### Exercise: the lattice parameter a of Si3Ge (R3m) as a function of the share of Si replaced by Sn

The task in this exercise is to find the share of Si replaced by Sn that brings the lattice parameter a of Si3Ge (R3m) to 4.1556 Å, to within 0.0300 Å, using PET-OMAD-S as implemented in UPET. Calculations are available only at the following settings: 0, 16.7, 50, 83.3 and 100 %.

A first calculation at 0 % returns 3.8763 Å. Here the first result is too low, and it came from an extreme setting. That leaves settings on one side only. Taking 50 % next, we obtain 4.1758 Å.

With this result inside the tolerance, the search ends after two runs. For exactly 4.1556 Å, interpolation between the runs gives about 46.6 %.